This section searches 10 crystals that contain magnesium for one with a band gap of 2.95 eV. A deviation of 0.10 eV is allowed. Each candidate is calculated separately with PBE in Quantum ESPRESSO 7.5.

For each candidate, the mean nearest-neighbour distance is already known from earlier work. The table shows these values.

\begin{tabular}{lrr}
\hline
candidate & structure & mean nearest-neighbour distance (Å) \\
\hline
Mg2Cd3S5 & R3m & 2.51 \\
MgZn5Se3S3 & P3m1 & 2.41 \\
Mg3TeSeS & Imm2 & 2.58 \\
Y2MgSe4 & P-6m2 & 2.66 \\
MgSiN2 & Pna2\_1 & 1.84 \\
Mg3HgTe3S & P3m1 & 2.69 \\
MgSc & CsCl type & 3.12 \\
LiMg2Hg & Heusler & 2.94 \\
Mg3Zn3TeSe3S2 & P31m & 2.46 \\
Mg4SiSnO8 & F-43m & 1.89 \\
\hline
\end{tabular}

Among crystals that contain magnesium, a larger mean nearest-neighbour distance mostly goes with a smaller band gap. This is known from earlier results. It helps us choose the next candidate.

1. The first crystal to be calculated is LiMg2Hg. It gives 0.00 eV.
2. The last result is below the target. So I looked for a smaller mean nearest-neighbour distance. Mg4SiSnO8 has a mean nearest-neighbour distance of 1.89 Å and gives 3.01 eV.

This crystal meets the target. No further candidates need to be checked.